Goal: find among 13 crystals that contain phosphorus one with a volume per atom of 18.0 Å³ within 0.2 Å³. Candidates are calculated one after another using PBE+U in VASP. The table lists the mean atomic mass of all candidates, known beforehand.

```
candidate	mean atomic mass (u)
Na2MnP2O7 (Imma)	22.90
Eu2Fe12As4P3 (P-6)	65.08
GdPd3P (P4/nmm)	101.50
RbNiPO4 (Pna2_1)	34.16
Eu2Co12P7 (P-6)	58.47
Sr2GdAs2P4 (P2_1/c)	67.36
EuCu2P4 (Fddd)	57.56
V3NiP4O16 (Pm)	24.64
VCuP2O8 (P2_1/m)	25.37
GdCu2P2 (P4/nmm)	69.26
BaNi2P2O8 (R-3)	34.20
VCd2PO7 (P2_1)	38.07
Li2VP2O8 (Cc)	19.60
```

Earlier results for crystals that contain phosphorus show a trend. Those with a higher mean atomic mass mostly have a larger volume per atom. This guides the choice of the next candidate. VCd2PO7 is calculated first. It gives 13.8 Å³. That is too low. Next comes a crystal with a higher mean atomic mass: Eu2Fe12As4P3, at 65.08 u. It gives 13.6 Å³. Eu2Fe12As4P3 went the wrong way. So the mean atomic mass alone does not decide the result. The search continues. Since we are below the target, we move to a higher mean atomic mass. The candidate is GdPd3P (101.50 u), and it gives 17.9 Å³. This crystal fits. The search is complete after three runs.